We want to find the share of In replaced by Ga at which In2AsP (Pmn2_1) has a lattice parameter b of 7.318 Å, give or take 0.030 Å. To find it, we run PBEsol in the unnamed plane-wave code. Runs exist for 0, 25, 50, 75 and 100 %. Those are the only settings we can pick from.

So first we try 100 %. That gives 6.770 Å. So the opening run was at the edge of the range, and it gave too low a value. There is no room to go further out, which means every remaining candidate is on one side. We take 75 % next and get 6.901 Å. The last step helped but didn't get us there, so we push on to 50 %, which gives 7.055 Å. If we draw a straight line through the last two runs, it reaches the target at about 7 %. The nearest setting we can use is 0 %, and that gives 7.310 Å. That meets the target of 7.318 Å within the tolerance. The search took four runs in total.

For reference, here is every run in the order it was made.

| share replaced (%) | b (Å) |
|---|---|
| 100 | 6.770 |
| 75 | 6.901 |
| 50 | 7.055 |
| 0 | 7.310 |